Which strain along [11-20] under uniaxial stress brings the volume per atom of BN (P6_3/mmc) to a set value

Using rev-vdW-DF2 in VASP 6.6.1, we calculate the volume per atom of BN (P6_3/mmc) at several values of the strain along [11-20] under uniaxial stress until it reaches 9.161 Å³, within 0.010 Å³. Calculations are available only at 0, +1, +2 and +3 %, so the answer has to be chosen from among these settings.

The search opens with a run at 0 %, which gives 8.931 Å³. The result up to now is too low. It is known that stretching a crystal usually gives it more volume, so the setting should be changed in that sense, and we therefore try +2 %, obtaining 9.078 Å³. Taking the last two runs as points on a straight line puts the target at roughly +3.1 %. Running at +3 %, as near to that as the settings allow, gives 9.161 Å³. Since this lies within the tolerance of the target value, we stop here, having made three runs in total.

In order of execution, the runs just described are summarised below.

| strain (%) | volume per atom (Å³) |
|---|---|
| 0 | 8.931 |
| 2 | 9.078 |
| 3 | 9.161 |